**Which of the films with (110) faces has the wanted ionisation energy**

The task was to find a crystal with an ionisation energy of 4.93 eV, within 0.06 eV, among 11 films with (110) faces. Calculations used SCAN in VASP 6.6.1, one crystal after another. Before these calculations, the structures were relaxed with PBE. We started from earlier results. The table gives the band gap for each candidate.

```
candidate     crystal structure                    film  band gap (eV)
LiBiI4(110)                Imma                  12.5 Å          2.046
HgTe(110)           zinc blende                   4.7 Å          1.257
CdTe(110)           zinc blende                  11.7 Å          1.503
RbNaICl(110)               P4mm                  12.9 Å          4.471
GaAs(110)           zinc blende                  12.2 Å          1.005
RbKIBr(110)              P4/mmm                  14.1 Å          4.601
Ge(110)                 diamond        18.3 Å, H-capped          0.410
TiSnO4(110)              I4_1md                   9.5 Å          2.751
SiGe(110)           zinc blende         6.0 Å, H-capped          1.822
In2SbAs(110)                  –  9 Å, As at the surface          0.644
BP(110)             zinc blende                  11.3 Å          0.541
```

The choice followed earlier results for films with (110) faces. In these, the ionisation energy was mostly higher where the band gap was larger.

The first candidate was RbKIBr(110). Its ionisation energy came out as 6.05 eV.

Too high. The next candidate needed a smaller band gap. TiSnO4(110) had 2.751 eV and gave 8.19 eV.

TiSnO4(110) moved the result away from the target, contrary to the rule. Other things besides band gap mattered. The search went on. We are above the target, which points to a smaller band gap. The next candidate is Ge(110), with a band gap of 0.410 eV, and it gives 4.45 eV.

Fitting a straight line to the last two results gave a band gap of about 0.710 eV. The next run was on In2SbAs(110), with 0.644 eV. The value was 4.87 eV.

The crystal matched the target. We stopped here.